At what biaxial strain in the (0001) plane does ScAuGe (P6_3mc) reach a strain normal to the plane of 0.30 %, to within 0.06 %? To find out, we run PET-OMAD-S calculations in UPET at several settings. Only the following settings are available for runs: -1, -0.5, +0.5 and +1 %.

We start at +1 % and get −0.60 %.

Running −0.5 % next gives 0.33 %. This setting was chosen because the value was too low and a crystal that is stretched in a plane usually gets thinner across it.

Since the value is within the tolerance, the workflow stops at this point.